## Effect of pressure on the lattice parameter c of Sc5C3N (P6_3mc)

The aim is to find the pressure at which the lattice parameter c of Sc5C3N (P6_3mc) reaches 22.5796 Å, within 0.0300 Å. This is determined by calculations with MACE-MPA-0 in MACE. The setting can take only the values 0, 1.5, 3 and 6 GPa, and no others are available for calculation.

The search begins at 0 GPa, where the result is 22.8525 Å. At this stage the result was too high. It is known that pressure usually shortens the lattice parameters. Accordingly, the search moved to 1.5 GPa, where the calculated value was 22.7065 Å. A linear estimate from the last two runs places the target near 2.8 GPa. The closest available setting is 3 GPa, which gives 22.5664 Å. With 22.5664 Å at 3 GPa, the target is met after three runs.

A complete list of the runs, in the order in which they were made, is given in the table below.

```json
[
  {"pressure (GPa)": 0, "c (Å)": 22.8525},
  {"pressure (GPa)": 1.5, "c (Å)": 22.7065},
  {"pressure (GPa)": 3, "c (Å)": 22.5664}
]
```